The task is to find the pressure at which In3Cu2Sn (Amm2) has a volume per atom of 19.9 Å³, within 0.1 Å³. The runs use r2SCAN in VASP. Results can be obtained for 0, 1.5, 3 and 4.5 GPa, and for no other settings.

To begin, 4.5 GPa is tried, giving 19.6 Å³.

Known from physics: pressure lowers the volume per atom. With the current value too low, the search moves to 1.5 GPa and obtains 20.4 Å³.

A straight line through the last two runs reaches the target at about 3.4 GPa. The nearest available setting is 3 GPa, which gives 19.9 Å³.

That result is close enough to the target of 19.9 Å³, and the search stops after three runs.

Below is a summary of all runs, kept in the order in which they were performed.

```json
[
  {"pressure (GPa)": 4.5, "volume per atom (Å³)": 19.6},
  {"pressure (GPa)": 1.5, "volume per atom (Å³)": 20.4},
  {"pressure (GPa)": 3, "volume per atom (Å³)": 19.9}
]
```